We look for the pressure at which La2Ti3Ag2O10 (I4/mmm) has a band gap of 1.247 eV. A deviation of up to 0.020 eV is accepted. Each run is an LDA calculation with Quantum ESPRESSO. The list of possible settings is fixed: 0, 2.5, 5, 7.5 and 10 GPa. Runs at other settings are not possible.

The search begins at 0 GPa, with a result of 1.326 eV.

Run one sat at the edge of the available settings. The value it gave was too high. So the search can only move one way from here. Next up is 5 GPa, which gives 1.149 eV.

A straight line through the last two points hits the target near 2.2 GPa. Running at 2.5 GPa, the closest setting, gives 1.234 eV.

That is within the tolerance of the target. The search ends here.